Which of 13 crystals of three elements had a volume per atom of 33.80 Å³, within 0.70 Å³? We calculated one candidate after another with SevenNet-l3i5 in SevenNet 0.13.0.

The mean atomic mass was already known for each candidate and is listed below.

\begin{tabular}{lr}
\hline
candidate & mean atomic mass (u) \\
\hline
LiNbO3 (cubic perovskite) & 30 \\
AlInAs2 (R3m) & 73 \\
TaSi3C4 (P3m1) & 39 \\
Mg2Zn3O5 (Imm2) & 32 \\
YAlO3 (cubic perovskite) & 33 \\
Cr2CN (P4/mmm) & 33 \\
Ba3PbO (Pm-3m) & 127 \\
NbCu3S4 (P-43m) & 51 \\
LuTaO4 (Cmc2\_1) & 70 \\
Ti2CrN3 (Immm) & 32 \\
BaNi2As2 (I4/mmm) & 81 \\
ZrTi3Se8 (C222) & 72 \\
CoNiRu2 (P2/m) & 80 \\
\hline
\end{tabular}

The choice was guided by earlier results for crystals of three elements: a higher mean atomic mass mostly went with a larger volume per atom. We started with LuTaO4, which gave 13.40 Å³. To bring the value up, we picked Ba3PbO, with a higher mean atomic mass of 127 u, and obtained 34.29 Å³. That matched the target of 33.80 Å³, so the search stopped after two runs.